This section describes a search for the biaxial strain in the (001) plane that brings the density of ZnIn2Se4 (I-4) to 5.42 g/cm³, within a tolerance of 0.01 g/cm³. All runs used PBEsol in the unnamed code. Runs could be performed only at -2, -1, 0, +1 and +2 %.

The first run, at +2 %, gives 5.38 g/cm³. At this point the value is too low. It is known that stretching a crystal usually lowers its density. Following this, we chose +1 %, which gives 5.43 g/cm³. This value is close enough to the target of 5.42 g/cm³, and no further runs are needed.